**Matching a target band gap within crystals of four elements**

Which of 10 crystals of four elements has a band gap of 2.80 eV, within 0.08 eV? The band gap is calculated for one candidate at a time with LDA in CP2K 2026.2.

Earlier calculations give the volume per atom of each candidate, as listed below.

| candidate | volume per atom (Å³) |
|---|---|
| ScAlCu2O4 (P2/m) | 10.920 |
| Sc8AlInN10 (P2/m) | 10.772 |
| Cd5HgTe3Se3 (Cm) | 30.574 |
| Al7As2P3N2 (Cm) | 17.047 |
| AlGa3SbN3 (Pmm2) | 15.353 |
| ZnGa2GeO6 (P-6m2) | 10.476 |
| Mg3Al2Si3N8 (Pm) | 10.393 |
| Bi5SbTe5Se (P3m1) | 31.961 |
| YSc3GaN5 (R3m) | 11.144 |
| InGeSb3Te7 (P3m1) | 29.933 |

Earlier results for crystals of four elements show that those with a larger volume per atom mostly have a smaller band gap. This guides the choice of the next candidate.

1. The first candidate is YSc3GaN5, with a band gap of 0.19 eV.
2. Since the value is too low, the search turns to a smaller volume per atom, choosing Mg3Al2Si3N8 (10.393 Å³). It gives 2.82 eV.

The search ends with Mg3Al2Si3N8, whose value of 2.82 eV is close enough to 2.80 eV, after two runs.